# Selecting among crystals of four elements by density

Which of 11 crystals of four elements has a density of 3.4 g/cm³, within 0.2 g/cm³? To answer this, the density is calculated with PET-MAD-S 1.6 in UPET 0.3.1 for one candidate after another. The known mean atomic mass of all candidates is listed below.

| candidate | mean atomic mass (u) |
|---|---|
| Sc2Cu3Ru3C2 (P4mm) | 60.78 |
| ZrHfSiGe (Pmn2_1) | 92.61 |
| SrLi4TeC (R3m) | 36.43 |
| ZrTiW2N2 (Amm2) | 89.13 |
| KHfPBr2 (P-6m2) | 81.67 |
| Be3Cd4Te6Se (R3m) | 94.37 |
| NaSeCN (R3m) | 31.99 |
| Ca2CdSe2F2 (P-4m2) | 55.50 |
| RbGeIBr2 (P4/mmm) | 88.96 |
| Hg4Te2SeS (Cm) | 146.07 |
| ZrTi2MoC4 (C2/m) | 41.37 |

Since earlier results for crystals of four elements mostly pair a higher mean atomic mass with a higher density, the mean atomic mass of each candidate serves as a guide to its density. The search begins with ZrTi2MoC4. Its density is 6.3 g/cm³. The result is above the target. We therefore move to a crystal with a lower mean atomic mass, namely NaSeCN (31.99 u), which gives 2.4 g/cm³. A straight line through the last two results puts the target at a mean atomic mass of about 34.40 u. Of the candidates left, SrLi4TeC comes nearest, at 36.43 u, and it gives 3.4 g/cm³. With this result, the search for a crystal near 3.4 g/cm³ is complete.